Our goal is a crystal with a density of 5.659 g/cm³, within 0.400 g/cm³, chosen from 13 crystals of three elements. The calculations use MACE-MPA-0 in MACE, and we run them for one candidate at a time.

The following table gives the mean atomic mass of each candidate. These values are known before the search begins.

| candidate | mean atomic mass (u) |
|---|---|
| Al2NiAg (R3m) | 55.13 |
| AlRuO3 (cubic perovskite) | 35.21 |
| Li6FeCl8 (Fm-3m) | 25.41 |
| Hf4CuAg (C2/m) | 147.56 |
| AlCu2Pt (Heusler) | 87.29 |
| GaNi2As (Pmc2_1) | 65.51 |
| Sc5Ga2N7 (R-3m) | 33.02 |
| VMoN2 (R-3m) | 43.73 |
| TaAlRu2 (Heusler) | 102.52 |
| Ga2TeSe (Fmmm) | 86.50 |
| K4ZnP2 (R-3m) | 40.53 |
| TaSN (P2_1/c) | 75.67 |
| Mg2AsBr (R-3m) | 50.86 |

When we choose among the candidates, a pattern from earlier results helps. In crystals of three elements, those with a higher mean atomic mass mostly also have a higher density.

First we take TaAlRu2, for which the density is 11.532 g/cm³. To bring the value down, a crystal with a lower mean atomic mass is needed. VMoN2, with a mean atomic mass of 43.73 u, gives 7.702 g/cm³. Since the value exceeds the target, the next candidate should have a lower mean atomic mass. The calculation for Li6FeCl8, whose mean atomic mass is 25.41 u, gives 2.276 g/cm³. The last two results define a straight line, and that line meets the target at a mean atomic mass of about 36.83 u. Of the remaining candidates, AlRuO3, with 35.21 u, is the best match. It gives 5.970 g/cm³. This matches the target of 5.659 g/cm³, so this crystal is the one we were looking for. The search took four runs.